The question here is at which biaxial strain in the (100) plane the strain normal to the plane of FeNiPdPt (Pmmm) reaches -3.421 %, within 0.500 %. I answered it with EAM calculations in LAMMPS. The calculations can only be done at -2.4, -1.2, +1.2 and +2.4 %.

The first calculation is at -2.4 %. The result is 4.032 %. So far the result is too high. Since a crystal that is stretched in a plane usually gets thinner across it, the next setting should be -1.2 %. The run with -1.2 % gives 2.080 %. A linear estimate from the last two runs puts the target near +2.2 %. The closest setting I can use is +2.4 %. The result there is -4.726 %. A straight line through the last two runs reaches the target at about +1.7 %. The nearest available setting is +1.2 %. It gives -2.257 %. No setting meets the target of -3.421 %. It falls between the results for +1.2 % and +2.4 %, which are neighbours. Both results miss the tolerance. The best choice is +1.2 %, which gives -2.257 %. Linear interpolation puts the target at about +1.8 %.